A crystal with a prescribed ionisation energy from among films with (11-20) faces that contain sulfur

Which of 13 films with (11-20) faces that contain sulfur reaches an ionisation energy of 4.403 eV, within 0.080 eV? To answer this, I computed the ionisation energy of one candidate at a time with LDA in VASP.

The following table gives the previously calculated band gap for each candidate.

```
candidate         crystal structure    film  band gap (eV)
PbS(11-20)                NiAs type  12.2 Å          0.426
Cd5Te4S(11-20)                  R3m   8.9 Å          1.355
Zn5Se2S3(11-20)                 R3m   7.6 Å          2.310
ZnS(11-20)                      R3m   3.7 Å          3.000
VTl2CS(11-20)                 P-6m2   3.4 Å          0.183
Zn4SeS3(11-20)                 P3m1   9.5 Å          2.330
MgSnTeS(11-20)                  R3m  18.3 Å          0.442
Zr2SN2(11-20)              P6_3/mmc   3.6 Å          0.909
Zr2HfS6(11-20)                P-3m1   9.3 Å          0.412
Cd2TeS(11-20)                  P3m1   6.5 Å          1.703
Mg4Se3S(11-20)                  R3m   8.2 Å          2.818
MgZn3CdS5(11-20)                R3m   7.7 Å          2.437
MgHgS2(11-20)                   R3m   8.1 Å          1.678
```

Among films with (11-20) faces that contain sulfur, a larger band gap has in earlier calculations mostly gone together with a higher ionisation energy, and I relied on this to choose the next candidate.

I started the search with Cd5Te4S(11-20), whose ionisation energy came out as 5.532 eV.

Since the result is above the target, the next candidate was VTl2CS(11-20), with a smaller band gap of 0.183 eV. This gave 3.757 eV.

A linear estimate from the last two results places the target near a band gap of 0.610 eV. The nearest remaining candidate is MgSnTeS(11-20), with 0.442 eV, which gave 4.420 eV.

This matches the target of 4.403 eV within the tolerance, so the search ended here after three runs.